## Target bulk modulus in crystals that contain gallium

Target: a bulk modulus of 60 GPa, within 4 GPa. Candidates: 11 crystals that contain gallium. Method: PBEsol in the unnamed plane-wave code, one candidate at a time. Earlier calculations provide the mean nearest-neighbour distance for all candidates, as listed here.

\begin{tabular}{lrr}
\hline
candidate & structure & mean nearest-neighbour distance (Å) \\
\hline
AlGaCu2O4 & P2/c & 1.871 \\
GaIn3Te4 & Cmmm & 3.019 \\
GaCu2BSe4 & I-4 & 2.198 \\
Li3AlGa2O6 & C2/m & 1.984 \\
Ga5SbAs2P2 & Imm2 & 2.433 \\
Y2AlGaNi8 & Cmmm & 2.481 \\
Ga2CuAgTe2SeS & P1 & 2.407 \\
CaGaAsO & P6\_3mc & 2.124 \\
GaIn6Sb7 & R3m & 2.784 \\
Ga2InSb3 & Imm2 & 2.672 \\
Al4Ga2Sb3AsP2 & Pm & 2.474 \\
\hline
\end{tabular}

Among crystals that contain gallium, a larger mean nearest-neighbour distance mostly goes with a lower bulk modulus. Earlier results show this, and the search uses it.

1. The search begins with CaGaAsO, which gives 67 GPa.
2. The result is above the target. Next is GaCu2BSe4, whose mean nearest-neighbour distance is larger, at 2.198 Å. It gives 84 GPa.
3. The result for GaCu2BSe4 does not follow the rule of thumb. So mean nearest-neighbour distance does not explain everything. The search continues. To bring the value down, a crystal with a larger mean nearest-neighbour distance is needed. Ga2CuAgTe2SeS, with 2.407 Å, gives 59 GPa.

The search is complete. This is the crystal it was looking for.